Goal: among 9 crystals that contain tantalum, find one with a Young's modulus of 376 GPa within 9 GPa. The Young's modulus is computed with PET-OMAD-S in UPET 0.3.1 for one candidate after another.

From earlier calculations I already have the volume per atom of every candidate. They are listed here.

```
candidate    structure  volume per atom (Å³)
TaW3Si8           C2/m                 13.62
ZrTa5C6          P-3m1                 11.19
TaMo            P4/nmm                 16.40
TaWMo3              Cm                 15.81
HfTa3Si8          Amm2                 14.90
TaNbC             P3m1                 13.71
Ta3MoN4          P-6m2                 10.45
Ta2Nb2TeC2S     Pmn2_1                 14.58
TaNb3V2C6         C2/m                 10.31
```

Earlier results for crystals that contain tantalum show that those with a larger volume per atom mostly have a lower Young's modulus. This relation guides the choice among the candidates.

For TaNbC, the first candidate, I get 234 GPa. Below the target, so next comes TaNb3V2C6, whose volume per atom is smaller at 10.31 Å³. It gives 395 GPa. Linear estimate from the last two results: a volume per atom of about 10.71 Å³. Nearest remaining candidate: Ta3MoN4, with 10.45 Å³. Result: 480 GPa. The result for Ta3MoN4 moved away from the target, against the rule of thumb, so volume per atom is not the only factor. I continue the search. Since the result is above the target, I picked a crystal with a larger volume per atom: TaW3Si8, at 13.62 Å³. It gives 375 GPa. That is within tolerance of the target, so this is the crystal the search was for.